**Looking among crystals of three elements for a given effective hole mass**

To find a crystal with an effective hole mass of 1.1 mₑ, within 0.1 mₑ, among 10 crystals of three elements, we calculate the effective hole mass of the candidates one by one, with vdW-DF-C09 in SIESTA 5.4.2. Before choosing, we list the minimum direct gap of each candidate, which earlier calculations have already provided.

```
candidate         minimum direct gap (eV)
ZrHfSe4 (P-4m2)                     0.399
Al7As3P4 (R3m)                      2.052
AlGa4P5 (R3m)                       1.690
CdZnS2 (P3m1)                       1.346
Ga2TeSe (P6_3mc)                    0.350
BaTiO3 (Amm2)                       2.295
Sn3Se2S4 (C2/m)                     0.825
W2Se3S (P3m1)                       1.353
ScAlO3 (R3c)                        4.852
GeSnN2 (Ima2)                       1.465
```

Among crystals of three elements, a larger minimum direct gap has mostly gone with a larger effective hole mass in earlier results. We use this to decide which candidate to try. The first candidate is W2Se3S, and its effective hole mass comes out as 0.8 mₑ. The result falls short of the target. Next comes BaTiO3, with a larger minimum direct gap of 2.295 eV, and it gives 1.1 mₑ. That matches the target of 1.1 mₑ, so this crystal is the one sought.